Which of 9 crystals of three elements had an effective electron mass of 0.25 mₑ, to within 0.04 mₑ, was determined by calculating one candidate at a time with RPBE in VASP 6.6.1. The crystal structures had been relaxed beforehand with r2SCAN. The following table gives the minimum direct gap of the candidates, as found in earlier calculations.

| candidate | structure | minimum direct gap (eV) |
|---|---|---|
| LuNbO4 | Cmmm | 2.46 |
| YNbO4 | Cmmm | 2.52 |
| K4ZnP2 | C222_1 | 1.36 |
| La2Zr2O7 | Fd-3m | 4.10 |
| Zn2CdS3 | P3m1 | 1.62 |
| LaNbO4 | Cmmm | 2.46 |
| InBN2 | R3m | 0.91 |
| ScBN2 | R3m | 2.72 |
| Ge3Sn3N8 | C2 | 0.75 |

Since earlier results for crystals of three elements had mostly paired a larger minimum direct gap with a larger effective electron mass, this relation was used to pick the next candidate.

The first candidate, LaNbO4, gave an effective electron mass of 0.82 mₑ.

The value lay above the target. K4ZnP2, with a smaller minimum direct gap of 1.36 eV, was calculated next and gave 0.27 mₑ.

This crystal met the tolerance, and the search stopped after two runs.